Using MACE-MPA-0 in MACE 0.3.16, we calculate the transverse speed of sound of 12 crystals that contain aluminium one by one until a value of 1.9 km/s, within 0.1 km/s, is found.

As a starting point, the table below gives the volume per atom of each candidate, taken from earlier calculations.

| candidate | volume per atom (Å³) |
|---|---|
| Ga3AlN4 (P3m1) | 11.4 |
| Y2ScAlN4 (R3m) | 12.4 |
| Al3CoNi4Si2 (Amm2) | 11.5 |
| Ti3Al8Mo (Amm2) | 15.6 |
| Sc3AlIn2N6 (C2/m) | 11.5 |
| AlInSe3 (R32) | 23.6 |
| Al2S3 (R-3c) | 17.6 |
| Al2O3 (R-3c) | 8.7 |
| AlGa3GeSb2Te (Cm) | 28.6 |
| Sc2AlN3 (C2/m) | 10.6 |
| ScAl3In2N6 (P3m1) | 13.0 |
| Al2SiSnO6 (R3) | 10.2 |

The choice of the next candidate follows a tendency seen in earlier results for crystals that contain aluminium, where a larger volume per atom mostly goes with a lower transverse speed of sound. The search begins with Sc3AlIn2N6. Its transverse speed of sound is 4.5 km/s. This is too high, so a crystal with a larger volume per atom comes next: AlInSe3, whose volume per atom is 23.6 Å³. It gives 1.9 km/s. This crystal matches the target of 1.9 km/s within the tolerance and is the one that was looked for.